For NaYZr2O6 (Amm2), the pressure that gives a lattice parameter c of 5.8770 Å within 0.0060 Å is determined with r2SCAN+D3(BJ), using the unnamed code. Calculations can be carried out at 0, 1.5, 3 and 6 GPa and at no other settings.

The search is started at 3 GPa, where 5.8495 Å is obtained. Because pressure usually shortens the lattice parameters, and the value so far is too low, the search was moved to 0 GPa. A value of 5.9115 Å was found. A linear estimate from the last two runs places the target at about 1.7 GPa. The run is made at 1.5 GPa, the nearest available setting, and gives 5.8795 Å. The result at 1.5 GPa, 5.8795 Å, is within the tolerance, so 1.5 GPa is taken as the answer.